## Volume per atom of Sb2Te3 (R-3m) as a function of biaxial strain in the (0001) plane

Which biaxial strain in the (0001) plane brings the volume per atom of Sb2Te3 (R-3m) to 31.01 Å³? We accept results within 0.04 Å³. Each run is done with GPAW 26.7.0 at the PBEsol+D3 level. Only the settings -1, 0, +1 and +2 % are available for runs.

The first run, at 0 %, gives 30.47 Å³. So far the result is too low. From physics, stretching a crystal usually gives it more volume. The next setting is chosen on the side this points to. +1 % gives 30.75 Å³.

From a linear estimate, the target lies at about +1.9 %. We pick +2 %, the nearest available setting, and get 31.03 Å³. We have our setting. +2 % yields 31.03 Å³, within range of 31.01 Å³, after three runs.